The search covers 11 crystals that contain nitrogen, looking for an effective hole mass of 1.1 mₑ within 0.1 mₑ. I calculated the effective hole mass for one candidate at a time, with PBEsol in VASP. Previous calculations provide the band gap of all candidates, as follows:

| candidate | structure | band gap (eV) |
|---|---|---|
| Sc4AlGa3N8 | P3m1 | 2.328 |
| SrPbNF | R3m | 1.482 |
| CuCSN | R3m | 2.115 |
| Sc2AlInN4 | Cmmm | 0.830 |
| Li9PN2 | R-3m | 0.951 |
| Al2B2PN3 | P3m1 | 0.720 |
| ScInN2 | R3m | 1.264 |
| K2NaN9 | C2/m | 4.281 |
| CaCN2 | R-3m | 3.511 |
| Rb2Hf2Au2PN3 | Fmm2 | 0.684 |
| CaMg2C3N6 | C2/m | 3.729 |

Earlier results for crystals that contain nitrogen show that those with a larger band gap mostly have a larger effective hole mass. That gives a sensible way to choose which candidate to try.

For the first run I took K2NaN9, and the result is 2.4 mₑ. The result is above the target. I therefore moved to a crystal with a smaller band gap, namely Sc4AlGa3N8 (2.328 eV), which gives 3.5 mₑ. This time the rule of thumb failed: Sc4AlGa3N8 ended up further from the target. Clearly there is more to it than the band gap, but the search continues. Since the value is too high, a smaller band gap is needed. Rb2Hf2Au2PN3 has 0.684 eV and gives 0.4 mₑ. Drawing a straight line through the last two points, the target should lie near a band gap of 1.055 eV. The closest remaining candidate is Li9PN2 at 0.951 eV, which gives 1.1 mₑ. This crystal is the answer, since its result is within the tolerance of the target.